**Screening crystals of space group P3m1 that contain nitrogen by volume per atom**

Goal of this workflow: among 13 crystals of space group P3m1 that contain nitrogen, find one whose volume per atom is within 0.3 Å³ of 9.2 Å³. The candidates are calculated one at a time in ABINIT 10.8.3 at the PBEsol level.

To guide the choice, here is the known mean atomic mass of each candidate.

| candidate | mean atomic mass (u) |
|---|---|
| AlGaBN3 | 24.9 |
| In3P2N | 70.1 |
| GaBPN | 31.4 |
| HfTiMoN3 | 60.7 |
| Al4InBN6 | 26.5 |
| Ga3P2N | 47.5 |
| Al3AsPN | 33.5 |
| MgSnN2 | 42.8 |
| B3P2N | 18.1 |
| Al3P2N | 26.2 |
| LuCuBrN | 83.1 |
| Al2BN3 | 17.8 |
| Al2GaN3 | 27.6 |

For crystals of space group P3m1 that contain nitrogen, earlier calculations suggest that mean atomic mass and volume per atom tend to rise together. The choice of the next candidate follows this trend.

The first candidate is Al3P2N, and its volume per atom comes out at 16.8 Å³.

The result is above the target. Next is B3P2N, whose mean atomic mass is lower at 18.1 u, and it comes out at 9.7 Å³.

We need to come down, so we try Al2BN3, whose mean atomic mass of 17.8 u is lower. The calculation gives 9.0 Å³.

Since the value is within the tolerance, this is the crystal the search was meant to find.